Pressure required for a target volume per atom in K2SrNiN6O12 (Fm-3)

For K2SrNiN6O12 (Fm-3), runs with r2SCAN in VASP were used to locate the pressure that gives a volume per atom of 12.1 Å³ ± 0.1 Å³. Results exist for the settings 0, 1.5, 3 and 4.5 GPa only. Intermediate settings were not computed.

The first run, at 0 GPa, gives 12.9 Å³. As pressure lowers the volume per atom, and the value obtained so far was too high, the search continued with 1.5 GPa. The result was 12.5 Å³. A linear estimate from the last two results places the target near 3.0 GPa. The closest setting, 3 GPa, gives 12.1 Å³. The search therefore ends, having required three runs in total.